Let me now determine at which biaxial strain in the (100) plane the mean nearest-neighbour distance of TaNbAsP (Imm2) equals 2.5642 Å to within 0.0005 Å. I calculate it with SevenNet-0, running SevenNet 0.13.0. For this question I work with the settings -0.5, 0, +0.5 and +1 % only, because those are the ones at which a run can be done.

I begin at 0 %, which gives 2.5607 Å. Since the value is too low and stretching a crystal usually moves its atoms apart, I shift to +1 %. The result there is 2.5679 Å. Drawing a straight line through the last two results, I expect the target near +0.49 %. I take the closest available setting, +0.5 %, and get 2.5640 Å. This is near enough to 2.5642 Å, and the search is finished.